### Finding the pressure that gives Zn3CdTe2Se2 (Pm) a chosen lattice parameter c

The task is to find the pressure at which Zn3CdTe2Se2 (Pm) has a lattice parameter c of 8.337 Å. A result within 0.003 Å counts. We use LDA in VASP 6.6.1. Runs are possible at 0, 0.5, 1 and 1.5 GPa, and at no other setting.

First try: 0.5 GPa. This gives 8.377 Å. Physics tells us that pressure usually shortens the lattice parameters. The value is too high, so we step to 1 GPa. The result is 8.356 Å.

A linear estimate gives about 1.45 GPa. We pick 1.5 GPa, the closest available setting. The run gives 8.337 Å. This is close enough to the target of 8.337 Å. We stop here.

Below, each run appears once, in the order in which it was made.

```
pressure (GPa)  c (Å)
0.5             8.377
1               8.356
1.5             8.337
```